Picking one crystal from crystals of four elements by its density

Goal: find which of 10 crystals of four elements has a density of 6.222 g/cm³, within 0.200 g/cm³. The density is calculated for one candidate at a time with PBEsol in Quantum ESPRESSO.

Each candidate is listed with its mean atomic mass, which is already known.

```
candidate   structure  mean atomic mass (u)
GaSbAsN          P3m1                 70.10
CdPtRhBi        F-43m                154.84
KLaRuO4          I4mm                 49.01
Cd2AgH3O       P4/mmm                 50.24
Al2GaBi2P        Imm2                 95.44
CoNiSiGe         Pmm2                 54.59
Ga2InAg3C3      P-62m                 68.21
Sr2TiMnO6       Fm-3m                 37.40
Ga8GeSnO16        P-1                 38.66
TaNbCN          P-6m2                 74.97
```

In crystals of four elements, mean atomic mass is a useful guide, since earlier results mostly pair a higher mean atomic mass with a higher density.

Starting with Ga2InAg3C3: 7.173 g/cm³.

Since the value is too high, CoNiSiGe is tried next for its lower mean atomic mass of 54.59 u. It gives 7.692 g/cm³.

CoNiSiGe breaks the rule of thumb: its result lies further from the target. The mean atomic mass does not settle everything, and the search continues. Since the value is too high, Sr2TiMnO6 is tried next for its lower mean atomic mass of 37.40 u. It gives 5.530 g/cm³.

The last two results give a linear estimate of about 42.90 u for the mean atomic mass. Among the remaining crystals Ga8GeSnO16 is closest, at 38.66 u. It gives 5.697 g/cm³.

Since the value is too low, KLaRuO4 is tried next for its higher mean atomic mass of 49.01 u. It gives 6.143 g/cm³.

Close enough to 6.222 g/cm³, so this crystal is the one looked for.